This search looks for the pressure at which the lattice parameter a of TiVGe2 (Pmmm) hits 3.4782 Å to within 0.0020 Å, using PBEsol as implemented in GPAW. Calculations can be done at 0, 1.5, 3, 4.5 and 6 GPa, and at no other setting.

At 0 GPa the result is 3.4996 Å. Our last value was too high, and since pressure usually shortens the lattice parameters, we know where to look next. The run at 3 GPa gives 3.4790 Å. This is close enough to the target of 3.4782 Å, and the search stops after two runs.